Among 15 crystals of space group P2/m, we look for a density of 4.158 g/cm³, within 0.300 g/cm³. Calculations with PBEsol in the unnamed plane-wave code test the candidates one after another. Each candidate comes with a known mean atomic mass:

| candidate | mean atomic mass (u) |
|---|---|
| CrMoC2S2 | 39 |
| MgCoPt2O4 | 67 |
| CaZrC4 | 30 |
| MnFe5 | 56 |
| Lu2Fe3Ru3Si4 | 78 |
| MnFe4Pt5 | 125 |
| TaNbMo2 | 116 |
| Ti2NbCo4Ag | 67 |
| AlCo3Ni4 | 55 |
| CrMoSi2S2 | 45 |
| CrMoGe2S2 | 60 |
| ScNbMo2 | 82 |
| FeNiP4 | 40 |
| W18O49 | 61 |
| Nb2VRe | 106 |

We can use a trend here. Earlier results for crystals of space group P2/m show that the density is mostly higher where the mean atomic mass is higher. This points to the next candidate. The search begins with CrMoSi2S2. It gives 4.576 g/cm³. Above target, so the search turns to a lower mean atomic mass. FeNiP4 has 40 u and gives 5.121 g/cm³. The result for FeNiP4 moved away from the target. The rule of thumb failed here. Mean atomic mass is not all that counts. The search goes on. Since the value is too high, we choose CaZrC4, whose mean atomic mass is lower at 30 u. The result is 4.016 g/cm³. Close enough. This is the crystal with a result near 4.158 g/cm³, and no more candidates are needed.